# Determination of the strain along [0001] under uniaxial stress at which AlGaCu2O4 (P-3m1) attains a target density

The aim was to find the strain along [0001] under uniaxial stress for which the density of AlGaCu2O4 (P-3m1) equals 5.833 g/cm³ to within 0.004 g/cm³. To this end, PET-MAD-S 1.6+D3(BJ) calculations were run with UPET 0.3.1. For this search, computations are limited to the settings -1, 0, +1 and +2 %.

Initially, +2 % was used, and 5.742 g/cm³ was obtained. A value that is too low has been obtained up to this point. Since stretching a crystal usually lowers its density, the setting +1 % is selected next, and the result is 5.774 g/cm³. A linear estimate from the two most recent runs gives about −0.8 %. Since −1 % is the nearest available setting, it was used. The result was 5.831 g/cm³. This lies within the tolerance, and the search is ended.

A record of the runs, in the order in which they were made, is given below.

```
strain (%)  density (g/cm³)
2                     5.742
1                     5.774
−1                    5.831
```